Adjusting the biaxial strain in the (0001) plane to set the strain normal to the plane of Ba3Sc2HfO9 (P-3m1)

Using PBEsol in VASP, we look for the biaxial strain in the (0001) plane that gives Ba3Sc2HfO9 (P-3m1) a strain normal to the plane of 0.429 %, within 0.090 %. We are restricted to the settings -1, -0.5, +0.5 and +1 %, since these are the only ones for which calculations can be run.

The first run, at +0.5 %, gives -0.440 %.

It helps here to recall that a crystal that is stretched in a plane usually gets thinner across it. The value obtained so far is too low, so the next run uses -0.5 %, on the side this indicates, and yields 0.453 %.

The target of 0.429 % is thus met within the tolerance, and the search ends.

Exactly 0.429 % would lie, by interpolation between the runs, at about -0.473 %.